We look among 9 crystals of space group R-3 that contain oxygen for one with a density of 4.42 g/cm³, within 0.10 g/cm³. The candidates are calculated one after the other with LDA, using VASP.

The mean atomic mass is already known for every candidate and is listed in the table below.

| candidate | mean atomic mass (u) |
|---|---|
| Li2TaNbO6 | 38.4 |
| Li2TiMoO6 | 25.4 |
| CrAuC2O6 | 36.9 |
| Ba6Na2BiAsO12 | 61.2 |
| Li2HfMoO6 | 38.4 |
| Li2ZrMoO6 | 29.7 |
| TiZnO3 | 32.2 |
| TaSn2BiO6 | 72.3 |
| LuAlO3 | 50.0 |

Among crystals of space group R-3 that contain oxygen, a higher mean atomic mass has mostly gone together with a higher density in earlier results, and this is used to choose among the candidates. Starting with LuAlO3, we obtain a density of 7.82 g/cm³. The result is above the target. We therefore move to a lower mean atomic mass and take Li2TiMoO6 (25.4 u), which gives 4.38 g/cm³. Since this agrees with 4.42 g/cm³, the crystal sought has been found, after two runs.